Finding the biaxial strain in the (001) plane that gives KLaSn2O6 (P4/mmm) a chosen density

For KLaSn2O6 (P4/mmm), we search for the biaxial strain in the (001) plane that brings the density to 6.16 g/cm³, accepting any result within 0.01 g/cm³. All runs use PBEsol in GPAW 26.7.0. Runs are available at 0, +0.8, +1.6 and +2.4 % and at no other settings.

Starting at 0 %, we get a result of 6.38 g/cm³.

The value obtained so far is too high. Since stretching a crystal usually lowers its density, the next run uses +0.8 %, which gives 6.31 g/cm³.

Fitting a straight line through the last two runs, we expect the target near +2.51 %. The closest setting available is +2.4 %, and there the result is 6.16 g/cm³.

That is within the tolerance, and the search stops here, after three runs in total.